At which biaxial strain in the (110) plane does the mean nearest-neighbour distance of RbBr (rock salt) reach 3.5150 Å, within 0.0030 Å? Calculations with PBE in VASP 6.6.1 answer the question. Calculations are available only at -1.5, 0, +1.5 and +3 %.

The first run, at 0 %, gives 3.5093 Å.

The value found up to this point is too low. Stretching a crystal usually moves its atoms apart, so the search moves to +1.5 %, where the result is 3.5156 Å.

The result is within the tolerance, and with that the search is complete after two runs.